## Screening crystals that contain aluminium by band gap

We searched 9 crystals that contain aluminium for one with a band gap of 0.642 eV, within 0.060 eV, computing the band gap of each candidate in turn with PBE in GPAW 26.7.0. The crystal structures had been relaxed beforehand with PBEsol. The table gives the known mean atomic mass of every candidate.

```
candidate     structure  mean atomic mass (u)
Sc2AlInN4          P2/m                    36
Zn2AlGa2InO8         Pm                    39
AlIn5P6           P-4m2                    66
AlGaB2N4           P3m1                    22
Al2Ga3InP6           Cm                    47
AlTl               R-3m                   116
GaAlSb2            P2/m                    85
AlIn4As3N2           C2                    74
Al2SbAs              Cm                    63
```

In earlier results for crystals that contain aluminium, the band gap was mostly smaller where the mean atomic mass was higher. The search uses this as a guide.

Starting with Sc2AlInN4, we obtain 1.437 eV. Too high, so a higher mean atomic mass was needed next. Al2SbAs, with a mean atomic mass of 63 u, yields 0.619 eV. This is within the tolerance, so the crystal sought has been found after two runs.